### Finding a target minimum direct gap among crystals that contain germanium

Calculations in the unnamed code with PBE give the minimum direct gap of one candidate at a time. The search covers 9 crystals that contain germanium. The target is 2.015 eV, within 0.070 eV.

Earlier calculations give the formation energy of each candidate. The table lists them.

| candidate | structure | formation energy (eV/atom) |
|---|---|---|
| GeSnO4 | P2_1/c | -1.568 |
| SiGe | Cm | 0.022 |
| Si7Ge4Sn | Cm | 0.057 |
| Si14GeSn | P-4m2 | 0.047 |
| Ti2ZnGeO6 | R3 | -2.244 |
| HfSiGe2O8 | Pmmm | -2.149 |
| Si2GeSn3O12 | P2 | -1.840 |
| Ge3Se2O4 | C2 | -1.030 |
| Li2GeO3 | Cmc2_1 | -1.968 |

The choice is guided by earlier results. In crystals that contain germanium, a higher formation energy mostly comes with a smaller minimum direct gap.

Candidate one is SiGe. Its calculated minimum direct gap is 0.532 eV. Too low. We move to a lower formation energy and pick GeSnO4 (-1.568 eV/atom). The result is 0.773 eV. Below target, so the search turns to a lower formation energy. HfSiGe2O8 has -2.149 eV/atom and gives 1.373 eV. This falls short. A lower formation energy should help, so Ti2ZnGeO6 is tried. Its formation energy is -2.244 eV/atom, its result 1.994 eV. Close enough. This is the crystal with a result near 2.015 eV, and no more candidates are needed.